# Finding the biaxial strain in the (0001) plane that gives WMoSeS3 (P3m1) the wanted density

We searched for the biaxial strain in the (0001) plane that brings the density of WMoSeS3 (P3m1) to 7.093 g/cm³ within 0.009 g/cm³, calculating each setting with PBE+D3(BJ) in GPAW 26.7.0. Calculations are available only at -0.5, 0, +0.5 and +1 %, so the answer is limited to these settings.

At +1 %, the starting point, the result is 6.920 g/cm³.

The value so far is too low, and since stretching a crystal usually lowers its density, the next run moved to +0.5 %, which gave 6.978 g/cm³.

A straight line through the last two runs reaches the target at about -0.49 %. The nearest available setting is -0.5 %, which gives 7.094 g/cm³.

At -0.5 % we obtain 7.094 g/cm³, close enough to 7.093 g/cm³, and the search is complete after three runs.